Here we search among 9 crystals that contain carbon for one with a longitudinal speed of sound of 9.2 km/s, within 0.1 km/s. Each candidate is calculated in turn with GFN1-xTB in tblite.

Earlier calculations provide the mean nearest-neighbour distance of every candidate. We collect them in the following table.

```
candidate   structure  mean nearest-neighbour distance (Å)
HfTi3C2N2        Pmm2                                 2.10
SiGeC6          P-4m2                                 1.70
Si3Ge2PbC2       Cmm2                                 2.14
Si4SnC5           I-4                                 1.93
Si4PbC5            Cm                                 1.95
Si5SnC6            C2                                 1.93
Ge7C5              R3                                 1.88
GeC              P3m1                                 2.00
Si7SnC8            Pm                                 1.93
```

Previous results for crystals that contain carbon point to a simple trend, in which those with a larger mean nearest-neighbour distance mostly have a lower longitudinal speed of sound. The choice of candidates follows this trend.

1. For the first candidate, GeC, the calculation gives 7.3 km/s.
2. The result is below the target, so we pick a crystal with a smaller mean nearest-neighbour distance. Si4SnC5, at 1.93 Å, gives 9.2 km/s.

This is the crystal we were looking for, and the search ends here.